For GaInO3 (P6_3/mmc), the task is to find the share of Ga replaced by Al at which the lattice parameter c comes to 12.011 Å, give or take 0.002 Å. The runs were done with r2SCAN+D3(BJ)-ATM in the unnamed code. Since the calculations can only be done at 0, 7.14, 12.5 and 25 %, the question really comes down to which of these settings gets closest.

A first run at 0 % gives 12.022 Å.

Starting at an extreme setting has a useful consequence here: the value was too high, so every remaining candidate lies on the same side. The next run used 7.14 % and returned 12.010 Å. That is close enough to 12.011 Å, so no further runs were needed.